# Screening gallium-doped crystals for a target maximum gap near the Fermi level

Aim: find among 11 gallium-doped crystals one whose maximum gap near the Fermi level is 0.444 eV, within 0.090 eV. Candidates are run one by one with PBE in VASP. Earlier calculations give the following values of distance to the site's neighbours for the candidates.

| candidate | crystal structure | defect | mean distance to neighbours (Å) |
|---|---|---|---|
| MnS | R-3m | Ga-doped, cell of 28 atoms | 2.60 |
| Li4GeS3O | Cmc2_1 | Ga-doped, cell of 36 atoms | 1.89 |
| MgGeP2 | I-42d | Ga-doped, cell of 32 atoms | 2.43 |
| Si7Ge3 | R3m | Ga-doped, cell of 30 atoms | 2.43 |
| SiO2 | C2 | Ga-doped, cell of 24 atoms | 1.84 |
| ZnCd2S3 | P3m1 | Ga-doped, cell of 24 atoms | 2.48 |
| SiGeO4 | Cmmm | Ga-doped, +1.6% biaxial strain in the (001) plane, cell of 24 atoms | 1.97 |
| In2CdO4 | spinel | Ga-doped, cell of 28 atoms | 1.97 |
| GeC | zinc blende | Ga-doped, cell of 32 atoms | 2.27 |
| Mg2Zn2TeS3 | Amm2 | Ga-doped, cell of 32 atoms | 2.59 |
| Al3As2P | I-4m2 | Ga-doped, cell of 30 atoms | 2.48 |

Among gallium-doped crystals, a larger distance to the site's neighbours has mostly gone with a smaller maximum gap near the Fermi level in earlier results. The search uses this as a guide. The calculation for Ga-doped ZnCd2S3, the first candidate, gives 0.815 eV. As the result is above the target, the next candidate should have a larger distance to the site's neighbours. Ga-doped Mg2Zn2TeS3, at 2.59 Å, comes out at 0.545 eV. Since that is too high, Ga-doped MnS is run next for its larger distance to the site's neighbours (2.60 Å). It gives 0.449 eV. This crystal is the one sought, and the search ends.